# Which of the films that contain germanium comes closest to the target ionisation energy

Which of 11 films that contain germanium has an ionisation energy of 7.6 eV, within 0.1 eV? To answer this, we calculated the ionisation energy of the candidates one at a time, with r2SCAN+rVV10 in VASP 6.6.1. The structures used here were relaxed beforehand with PBE. The band gap of each candidate is known from earlier calculations and is listed in the table below.

```
candidate        crystal structure              film  band gap (eV)
SiGe3(10-10)                P6_3mc   7.0 Å, H-capped           1.24
ZrGeO4(100)                  I-4m2             7.7 Å           3.21
GeSnTeSe(11-20)                R3m            19.1 Å           0.62
Ge2Sb2Te5(010)                  Cm            12.2 Å           0.58
TiGe2O6(001)                    C2             5.9 Å           3.23
Ge3Sn(11-20)                   R3m   4.2 Å, H-capped           1.82
GeSn(110)              zinc blende  11.0 Å, H-capped           0.62
GeO2(0001)                  P3_121             9.6 Å           3.88
Ge2N2O(110)                   Imm2            11.8 Å           2.06
SiGe5(11-20)                  P3m1   8.1 Å, H-capped           1.31
GeSnS2(010)                     Cm             7.9 Å           1.20
```

Since earlier work on films that contain germanium found that a larger band gap usually accompanies a higher ionisation energy, the candidates were chosen with this in mind. The search opened with ZrGeO4(100), which gave 6.9 eV. With the value below the target, we moved to GeO2(0001), whose band gap of 3.88 eV is larger, and found 8.7 eV. Drawing a straight line through the two most recent results points to a band gap of roughly 3.47 eV. Among the candidates left, TiGe2O6(001) lies closest, at 3.23 eV, and its calculation returned 8.1 eV. After three runs, the search closes without finding the crystal it was looking for. The rule behind the search, applied to the results so far, calls for a band gap between 3.21 eV and 3.23 eV, but no candidate that remains untried lies within those bounds. Of the crystals computed, TiGe2O6(001) came closest, with 8.1 eV.